## Which strain along [11-20] under uniaxial stress gives AlInCdO4 (R3m) the wanted transverse strain

The transverse strain of AlInCdO4 (R3m) is to be brought to -0.3 % (tolerance 0.1 %) by varying the strain along [11-20] under uniaxial stress. Each run uses SevenNet-0+D3(BJ) in SevenNet. The calculations can be done at -2, -1, +1 and +2 % and at no other settings.

Run 1, at -2 %, gives 0.7 %. The value is too high. A crystal that is stretched in one direction usually shrinks across it, so the search moves to +1 %, which gives -0.3 %. The target was -0.3 %, and this result is within tolerance. Done.